For Sb2As2Te5Se (Pm), I need the biaxial strain in the (001) plane that brings the volume per atom to 28.61 Å³, within 0.02 Å³. The runs use SevenNet-0+D3(BJ) in SevenNet. I can only run the calculation at -1, -0.5, 0, +0.5 and +1 %.

First run, at 0 %: 28.49 Å³. Current result: too low. Because stretching a crystal usually gives it more volume, the next setting is +1 %. It gives 28.70 Å³. The last two points, joined by a straight line, put the target near +0.57 %. Closest available: +0.5 %. It gives 28.60 Å³. That is within the tolerance, so I stop here.